### Mg2Cd3Te5 (R3m): strain along [0001] under uniaxial stress needed for a chosen volume per atom

This search looks for the strain along [0001] under uniaxial stress that brings the volume per atom of Mg2Cd3Te5 (R3m) to 34.038 Å³, within 0.030 Å³, using PBEsol in VASP 6.6.1. Calculations are available at -2, -1, 0, +1 and +2 % and at no other settings.

A first calculation at 0 % yields 33.888 Å³.

Stretching a crystal usually gives it more volume. With the current value too low, that points to +1 %, which gives 34.029 Å³. This is within the tolerance, so the search ends.